## Searching among films that contain germanium for a chosen ionisation energy

We go through 12 films that contain germanium one at a time, computing the ionisation energy with HSE06 in VASP, until one lands within 0.200 eV of 9.536 eV. We take structures that were relaxed beforehand with LDA, not with the method of these calculations. The band gaps of the candidates come from earlier calculations and are listed below.

```
candidate          crystal structure                     film  band gap (eV)
GeS2(10-11)                   P3_221                    8.0 Å           1.60
Zn2Ge2BiAs3(110)                   –   8 Å, Bi at the surface           0.62
Ge2SnTe2Se(11-20)               P3m1                    4.1 Å           1.08
CsLiGeCl6(111)                     –  11 Å, Li at the surface           3.30
Cs2GeCl6(111)                      –  11 Å, Cs at the surface           3.66
Si2Ge2SnC(11-20)                P3m1                    3.8 Å           1.20
ZnGeAs2(110)                       –   8 Å, As at the surface           0.94
Si3Ge(100)                      C2/m         18.9 Å, H-capped           1.38
Zn2Ge2As3P(110)                    –    8 Å, P at the surface           1.03
CsAgGeCl6(111)                     –  11 Å, Ag at the surface           2.84
GeO2(0001)                    P3_121                    9.4 Å           4.78
SiGe2(100)                    Pmn2_1          7.8 Å, H-capped           1.92
```

Among films that contain germanium, a larger band gap mostly goes with a higher ionisation energy, according to earlier results. The search uses this to pick candidates.

The calculation for Si3Ge(100), our first pick, gives 4.987 eV. Since the value is too low, we try GeO2(0001), which has a larger band gap (4.78 eV). Result: 9.412 eV. That matches 9.536 eV, and the search ends with this crystal after two runs.